One candidate at a time, calculations with PBE+D3(BJ) in GPAW 26.7.0 determine the band gap until one of 11 crystals that contain fluorine gives 1.134 eV within 0.200 eV. Below, the table shows the mean atomic mass of each candidate, available beforehand.

| candidate | structure | mean atomic mass (u) |
|---|---|---|
| YF3 | Immm | 36 |
| CaClF | P3m1 | 32 |
| BaLiTeF | P4/nmm | 73 |
| BiTeF | P6_3mc | 119 |
| K2Pb3C3O9F2 | P6_3/mmc | 48 |
| BiAsN2F2 | C2/c | 58 |
| TiBr2F2 | Cmmm | 49 |
| NbSbAs2F2 | P-6m2 | 67 |
| TaPF8 | Cmmm | 36 |
| PH4F | P6_3mc | 9 |
| SeF4 | P2_12_12_1 | 31 |

Earlier results for crystals that contain fluorine show that those with a higher mean atomic mass mostly have a smaller band gap. This guides the choice of candidates.

K2Pb3C3O9F2 comes first and gives 3.374 eV.

That is too high, so the next candidate has a higher mean atomic mass: BaLiTeF, with a mean atomic mass of 73 u. It gives 2.617 eV.

The value is too high, so BiTeF, with a higher mean atomic mass of 119 u, comes next and gives 1.041 eV.

The crystal therefore fits the target, which ends the search.